Calculations with CHGNet 0.3.0, performed in the chgnet package, are used to determine the biaxial strain in the (0001) plane at which ZnHgSeS (R3m) attains a mean nearest-neighbour distance of 2.4831 Å, within 0.0009 Å. No settings other than 0, +1, +2 and +3 % are accessible to calculation.

The first run, at +1 %, gives 2.4780 Å. At this stage the result was too low. It is known that stretching a crystal usually moves its atoms apart. Accordingly, the search moved to +3 %, where the calculated value was 2.4890 Å.

A linear estimate from the last two runs places the target near +1.9 %. The closest available setting is +2 %, which gives 2.4836 Å. This satisfies the tolerance. In total the search comprised three runs.

All calculations described above are summarized below in chronological order.

```
strain (%)	mean nearest-neighbour distance (Å)
1	2.4780
3	2.4890
2	2.4836
```